Required biaxial strain in the (0001) plane for a given volume per atom of SiO2 (P6_222)

I need the biaxial strain in the (0001) plane at which SiO2 (P6_222) has a volume per atom of 13.877 Å³, with a tolerance of 0.020 Å³. To find it I ran SevenNet-0 calculations in SevenNet at several settings. My runs are limited to -1.2, 0, +1.2 and +2.4 %.

My first setting was 0 %, which gives 14.019 Å³. The value so far is too high. Since stretching a crystal usually gives it more volume, I moved to -1.2 %, which gave 13.879 Å³. That meets the target within tolerance. I ended the search after two runs.